The question is at which pressure the lattice parameter c of AlInAsP (Pmm2) reaches 5.8369 Å, within 0.0030 Å. I answered it with PBE calculations in VASP. The available settings for runs are 0, 0.5, 1 and 2 GPa, and no others.

I started at 2 GPa, which gives 5.7864 Å. The value so far is too low. Since pressure usually shortens the lattice parameters, the next run was 0.5 GPa, which gave 5.8307 Å. Still short of the target in the right direction. A run at 0 GPa, further on, gives 5.8464 Å. The search ends without a setting inside the tolerance. 0 GPa and 0.5 GPa are neighbours, and 5.8369 Å falls between their results, yet both miss it. 0.5 GPa comes closest with 5.8307 Å. Interpolating linearly between the two gives about 0.30 GPa for 5.8369 Å.